Which of 11 films that contain sulfur has an electron affinity of 3.45 eV, within 0.09 eV? To answer this, LAK calculations in VASP 6.6.1 were run for one candidate at a time. Before these calculations, the structures were relaxed with r2SCAN. Earlier calculations had already given the band gap for every candidate. These values are shown in the table.

```
candidate	crystal structure	film	band gap (eV)
Pb3Se2S(11-20)	P-3m1	8.5 Å	1.579
Ag3PS4(100)	Pmn2_1	3.8 Å	2.136
KBiS2(11-20)	R-3m	10.2 Å	1.561
MgCdS2(11-20)	R-3m	15.2 Å	1.477
MgHg2S3(11-20)	P3m1	8.2 Å	1.829
PbSO3(010)	P2_1/m	8.1 Å	2.823
HgS(110)	zinc blende	16.6 Å	0.679
RbYS2(11-20)	R-3m	6.1 Å	2.237
Li2S(11-20)	P6_3/mmc	9.7 Å	3.697
PbSbS2Br(100)	C2/m	20.5 Å	1.084
Be4CdSe2S3(11-20)	R3m	7.2 Å	3.237
```

Among films that contain sulfur, a larger band gap had mostly gone with a smaller electron affinity in earlier results. The search used this as a guide, within films that contain sulfur only.

First, MgHg2S3(11-20) was calculated. Its electron affinity came out as 4.37 eV. The result lay above the target. The next candidate, PbSO3(010), had a larger band gap (2.823 eV) and gave 3.45 eV. This was the crystal sought, and the search for 3.45 eV ended after two runs.